The share of Sn replaced by Ge is varied until the calculated mean nearest-neighbour distance of Sn3N4 (P6_3/m) comes within 0.0100 Å of 2.0351 Å. All runs use PBEsol in the unnamed plane-wave code. Calculations can be carried out only at the following settings: 0, 16.7, 66.7, 83.3 and 100 %.

The search begins at 100 %, where the result is 1.8370 Å. The value from the first run was too low, and that run already used an extreme setting. So the search can only go one way. 66.7 % comes next and gives 1.8660 Å. Since the last step moved toward the target without reaching it, the setting is taken further, to 16.7 %, giving 1.9790 Å. The next run continues in the same direction, to 0 %, as the last step did not go far enough. It gives 2.0298 Å. This satisfies the tolerance. In total the search comprised four runs.